# Screening crystals of space group P4/mmm for a wanted elastic constant C13

The aim is to find which of 11 crystals of space group P4/mmm has an elastic constant C13 of 110 GPa, within 4 GPa. The elastic constant C13 is calculated for one candidate at a time with PET-OMat-S in UPET 0.3.1. For each candidate, the volume per atom was already available from earlier calculations:

\begin{tabular}{lr}
\hline
candidate & volume per atom (Å³) \\
\hline
ZrCrCN & 11.19 \\
TiCoF6 & 15.40 \\
AlInCo6N2 & 10.87 \\
Co2IrRu & 12.39 \\
TiAl5Cu & 16.00 \\
Sr2TaFeO6 & 13.04 \\
Mn2FeSiC & 10.33 \\
MgHgTeSe & 25.74 \\
HfCrC2 & 10.88 \\
Ti3Nb2MoN6 & 10.24 \\
LaEuTi2O6 & 12.32 \\
\hline
\end{tabular}

Among crystals of space group P4/mmm, a larger volume per atom has mostly come with a lower elastic constant C13 in earlier results. The search used this to decide which candidate to try.

1. We start with TiCoF6, which gives an elastic constant C13 of 26 GPa.
2. Since the value is too low, the next candidate is Ti3Nb2MoN6, with a smaller volume per atom of 10.24 Å³. Its result is 140 GPa.
3. A linear estimate from the last two results points to a volume per atom of about 11.60 Å³. The closest remaining candidate is ZrCrCN, with 11.19 Å³, which gives 91 GPa.
4. From a straight line through the last two results, the target should lie at a volume per atom of about 10.82 Å³. AlInCo6N2, at 10.87 Å³, is the nearest of those left and gives 123 GPa.
5. This is too high, so a crystal with a larger volume per atom is next: HfCrC2, whose volume per atom is 10.88 Å³. It gives 111 GPa.

This is within the tolerance, and the search ended after five runs with this crystal.